### Which of the aluminium-doped crystals has the substitution energy we want?

Calculations with PBE in VASP 6.6.1 are made one candidate at a time, to find which of 12 aluminium-doped crystals has a substitution energy of -0.89 eV, within 0.08 eV.

Previous calculations supply the change in volume per atom for all of the candidates, collected here.

| candidate | crystal structure | defect | change in volume (%) |
|---|---|---|---|
| Zn6SeS5 | P3m1 | Al-doped, cell of 36 atoms | 1.472 |
| Co | fcc | Al-doped, cell of 27 atoms | 0.686 |
| Si5Ge3C2 | R3m | Al-doped, cell of 30 atoms | 0.257 |
| Si5SnC6 | Cm | Al-doped, cell of 48 atoms | -1.216 |
| Pd6Si2Ge | P3 | Al-doped, cell of 27 atoms | 0.360 |
| Si2Ge3Sn | P3m1 | Al-doped, cell of 24 atoms | -2.317 |
| HfPtSi | Pnma | Al-doped, cell of 24 atoms | 0.735 |
| ZnPt6Sn | P4/mmm | Al-doped, cell of 32 atoms | -0.108 |
| Ti2PdPtSi2 | Pmn2_1 | Al-doped, cell of 24 atoms | 0.801 |
| HfSiC2 | P3m1 | Al-doped, cell of 32 atoms | 1.148 |
| NiSi2 | fluorite | Al-doped, cell of 24 atoms | 0.070 |
| InSb | wurtzite | Al-doped, cell of 36 atoms | -1.048 |

Among aluminium-doped crystals, a larger change in volume per atom has mostly gone together with a higher substitution energy in earlier results, and that pattern guides the search. First up is Al-doped ZnPt6Sn, with a result of -1.45 eV. To bring the value up, a crystal with a larger change in volume per atom is chosen: Al-doped Co, at 0.686 %. It gives -0.88 eV. This crystal fits, and the search ends here.